I looked for the biaxial strain in the (001) plane that gives Zr2Ag (I4/mmm) a c-axis Drude plasma energy of 4.38 eV, allowing 0.02 eV either way. The calculations use PBEsol in the unnamed code. The available runs cover -0.75, 0, +0.75 and +1.5 % and nothing in between.

The run at 0 % comes out at 4.49 eV.

That is too high, and one run does not tell me which way to go, so I try +0.75 % next. It gives 4.37 eV.

This lies close enough to the target of 4.38 eV, and I stopped after two runs.

By interpolation between runs, the value would be exactly 4.38 eV at about +0.688 %.